### Data on films that contain titanium: selection by work function

Among 10 films that contain titanium, a crystal with a work function of 3.46 eV, within 0.04 eV, is sought. Calculations with PBEsol in the unnamed plane-wave code are carried out for one candidate after another. The mean nearest-neighbour distance of each candidate, known from earlier calculations, is listed in the following table.

| candidate | crystal structure | film | mean nearest-neighbour distance (Å) |
|---|---|---|---|
| TiTaAl4(010) | Amm2 | 7.8 Å | 2.73 |
| Ti5AlSb2(101) | I4/mcm | 9.2 Å | 2.70 |
| TiNbAl2Ag4(110) | – | 8 Å, Nb at the surface | 2.70 |
| TiTaC(11-20) | P3m1 | 10.7 Å | 2.09 |
| TiW(001) | P2_1/m | 10.3 Å | 2.60 |
| TiW2(100) | Fmmm | 6.3 Å | 2.60 |
| HfTi3N4(010) | C2/m | 4.6 Å | 2.05 |
| Ti5Sn2Sb8(101) | – | 11 Å, Sn at the surface | 2.78 |
| TiAs(11-20) | P6_3/mmc | 9.0 Å | 2.47 |
| TiSi(010) | Cmmm | 8.2 Å | 2.62 |

A trend known from earlier results for films that contain titanium was used: a larger mean nearest-neighbour distance mostly goes with a larger work function.

The first candidate is TiTaAl4(010), and its work function comes out as 4.40 eV. A crystal with a smaller mean nearest-neighbour distance is required, as the last value is too high. TiTaC(11-20), whose mean nearest-neighbour distance is 2.09 Å, yields 3.47 eV. TiTaC(11-20) gives 3.47 eV and thus meets the target of 3.46 eV, after two runs in total.